### Matching a required substitution energy within a set of tungsten-doped crystals that contain silicon

Which of 11 tungsten-doped crystals that contain silicon reaches a substitution energy of 2.48 eV within 0.10 eV? I address this with r2SCAN calculations in VASP, one candidate after another.

Earlier calculations give the change in volume per atom for each candidate, as summarised below.

| candidate | crystal structure | defect | change in volume (%) |
|---|---|---|---|
| TiSi | Cmmm | W-doped, cell of 32 atoms | −0.02 |
| Ti5Si3 | P6_3/mcm | W-doped, cell of 32 atoms | −0.35 |
| Zr3Ti2Si3 | P6_3/mcm | W-doped, cell of 32 atoms | −0.55 |
| Ti2MoSi2 | P4/mbm | W-doped, cell of 30 atoms | −0.09 |
| Zr4Co7Si6 | Im-3m | W-doped, cell of 34 atoms | −1.21 |
| BaSi2 | CdI2 type | W-doped, cell of 27 atoms | −2.51 |
| Ti3TaSi4 | Pmmm | W-doped, cell of 32 atoms | 0.16 |
| TiVSi4 | P2_1/m | W-doped, cell of 24 atoms | 1.02 |
| TiSi2 | Cmcm | W-doped, cell of 30 atoms | −0.43 |
| NbSiC2 | P3m1 | W-doped, cell of 32 atoms | −0.73 |
| ZrCo2Si2 | I4/mmm | W-doped, cell of 25 atoms | −1.93 |

Earlier results for tungsten-doped crystals that contain silicon show that those with a larger change in volume per atom mostly have a lower substitution energy. I use this trend to guide the choice of the next candidate.

I begin with W-doped ZrCo2Si2 and find a substitution energy of 3.47 eV. Too high. A crystal with a larger change in volume per atom comes next, namely W-doped Zr4Co7Si6 at −1.21 %, which gives 2.45 eV. I therefore take this crystal as the one I was looking for, since its result meets the target within the tolerance. In total I made two runs.